We want the share of B replaced by Al at which BP (zinc blende) has a bulk modulus of 160.6 GPa, within 4.0 GPa. To find it, runs are made with PET-OMAD-S in UPET. A run may be requested at 0, 33.3, 66.7 and 100 %, but not at any other setting.

The search starts at 33.3 %. The result there is 127.5 GPa.

The value is too low. A single run cannot tell us in which direction to move, so we try 0 % next, which gives 159.5 GPa. The result falls within the tolerance, so no further runs are needed. In all, two runs were made.